The question addressed is at which share of Mg replaced by Cd the Poisson's ratio of PrMg3 (Fm-3m) comes to 0.231, within 0.003. It is answered with MACE-MPA-0 calculations in MACE 0.3.16. Calculations can be carried out at 0, 33.3, 66.7 and 100 % and at no other settings.

A value of 0.286 results from the initial run at 66.7 %. This is too high, and one run does not show which way to go, so a second run is made at 100 %. It gives 0.310. The direction of the last step was incorrect. A run on the opposite side, at 0 %, gives 0.223. Since the target falls between the values at 0 % and 66.7 %, the next run is made at 33.3 %, between them. It gives 0.231. This lies within the tolerance of the target, and the search is stopped here.